Aim: find which of 15 crystals that contain silicon has a formation energy of −0.62 eV/atom, within 0.06 eV/atom. The formation energy is calculated with rSCAN in VASP 6.6.1, one candidate at a time. The volume per atom of every candidate is known from earlier calculations:

\begin{tabular}{lrr}
\hline
candidate & structure & volume per atom (Å³) \\
\hline
RuSi & CsCl type & 12.5 \\
Si5Ge3PbC3 & P3m1 & 16.0 \\
Hf3Si5C8 & P-4 & 12.2 \\
WSiGe & I4mm & 14.2 \\
Pt7Si4 & P-6m2 & 15.6 \\
NiPdPt2Si2 & P-4m2 & 14.7 \\
Ti3Si5C8 & P-4 & 11.3 \\
Ti4PdPt3Si3Sn & R3m & 17.5 \\
Si4Ge7Sn5 & P3m1 & 25.8 \\
Si2GeSnO8 & Immm & 9.2 \\
MoSi2 & P6\_222 & 13.3 \\
TiSiC2 & P-4m2 & 11.7 \\
Si3N4 & P6\_3/m & 10.3 \\
SrSi2Ge2 & P-3m1 & 23.0 \\
SiGe2Pb & P-4m2 & 26.2 \\
\hline
\end{tabular}

For crystals that contain silicon, earlier results link volume per atom and formation energy. A larger volume per atom mostly comes with a higher formation energy. The choice below follows this. The search starts with Si3N4. Result: −1.34 eV/atom. This is too low. The next choice is Si5Ge3PbC3, whose volume per atom is larger, at 16.0 Å³. It gives 0.27 eV/atom. A linear estimate places the target near a volume per atom of 12.8 Å³. The next candidate is RuSi (12.5 Å³), the closest of those remaining, with a result of −0.61 eV/atom. It meets the target of −0.62 eV/atom within the tolerance. The search stops after three runs.